PBEsol calculations in the unnamed plane-wave code, one candidate at a time, are used to find which of 11 crystals that contain aluminium reaches a formation energy of -2.4027 eV/atom within 0.0600 eV/atom.

Each candidate's mean nearest-neighbour distance, taken from earlier calculations, is listed in the table.

```
candidate,structure,mean nearest-neighbour distance (Å)
Nb3Al,Immm,2.76
BaAl2,cubic Laves,3.14
Al3Cu,C2/m,2.65
Al3Os2,I4/mmm,2.56
AlIn4P5,R3m,2.49
GaAlN2,Cm,1.91
YSc8AlGa2N12,C2/m,2.17
AlInSn4As2,P-6m2,2.87
AlNiPt,I4mm,2.47
Sc2AlGa4InO12,P1,1.88
Al3Ag5,Cmmm,2.71
```

Among crystals that contain aluminium, a larger mean nearest-neighbour distance has mostly gone with a higher formation energy in earlier results, and this guides the search.

For AlIn4P5, the first candidate, the formation energy is -0.2642 eV/atom. Too high. A smaller mean nearest-neighbour distance is needed, so GaAlN2 (mean nearest-neighbour distance 1.91 Å) is calculated, giving -1.0249 eV/atom. To lower the result, the next candidate has a smaller mean nearest-neighbour distance: Sc2AlGa4InO12 at 1.88 Å, yielding -2.3931 eV/atom. This crystal is the one sought, and the search ends.